The task is to find, among 9 crystals of space group P-3m1 that contain ruthenium, one with a density of states near the Fermi level of 1.363 states/eV per atom within 0.040 states/eV per atom. Each candidate is calculated in turn with PBEsol in GPAW.

For all candidates, the mean atomic mass is given below:

```
candidate  mean atomic mass (u)
Ni2RuSi6                  43.00
NiRu                      79.88
HfRu2N3                   70.44
Co2Ru                     72.98
Co2RuSi6                  43.05
ZrRu2N3                   55.90
PtRu5                    116.74
NiRu2                     86.94
Al6Cu2Ru                  43.34
```

For crystals of space group P-3m1 that contain ruthenium, earlier results suggest that a higher mean atomic mass mostly comes with a higher density of states near the Fermi level. The candidates are picked with this in mind.

Starting with ZrRu2N3, the result is 0.609 states/eV per atom.

Too low. Next is NiRu2, chosen for its higher mean atomic mass of 86.94 u, and it gives 1.388 states/eV per atom.

Match found. The search is complete after two runs.